Which of 12 elemental crystals has a maximum zone-centre phonon frequency without LO shift of 237 cm⁻¹ (tolerance 20 cm⁻¹)? Candidates are evaluated sequentially with r2SCAN in VASP 6.6.1.

For each candidate, the mean nearest-neighbour distance is available from earlier calculations and is given in the table below.

```
candidate     mean nearest-neighbour distance (Å)
Y (hcp)                                     3.554
Ir (Fd-3m)                                  2.683
Be (hcp)                                    2.210
Ti (hcp)                                    2.874
Cu (R-3m)                                   2.527
Rh (R-3m)                                   2.681
Pd (R-3m)                                   2.757
Ta (hcp)                                    2.894
Sb (R-3m)                                   2.928
Bi (R-3m)                                   3.072
Pb (diamond)                                3.008
Si (C2/m)                                   2.338
```

For elemental crystals, a lower maximum zone-centre phonon frequency without LO shift is mostly found together with a larger mean nearest-neighbour distance, according to earlier results. Candidates are chosen accordingly.

The search starts with Pd: 193 cm⁻¹.

The value falls short of the target. Rh, whose mean nearest-neighbour distance is smaller at 2.681 Å, is calculated next. It gives 229 cm⁻¹.

This crystal is therefore identified as the one sought, and no further candidates are examined.